Calculations with the unnamed code, using PBEsol, are employed to determine the share of Co replaced by Ir at which the density of states near the Fermi level of Co2W (cubic Laves) equals 1.19 states/eV per atom to within 0.02 states/eV per atom. Calculations are, however, available only at 0, 25, 50, 75 and 100 %, so the answer must be drawn from these settings alone.

The calculation at 0 % returns 1.54 states/eV per atom.

50 % is taken next, because the first run, made at the outermost setting, returned a value that was too high and so left only one direction open. The value at 50 % is 1.24 states/eV per atom.

The last step went in the right direction but not far enough, so the next run is at 100 %, further on. It gives 1.13 states/eV per atom.

Drawing a straight line through the two most recent results, one expects the target at roughly 73 %. At 75 %, the nearest available setting, the value is 1.20 states/eV per atom.

The target of 1.19 states/eV per atom is thereby met to within the tolerance, and the search stops here.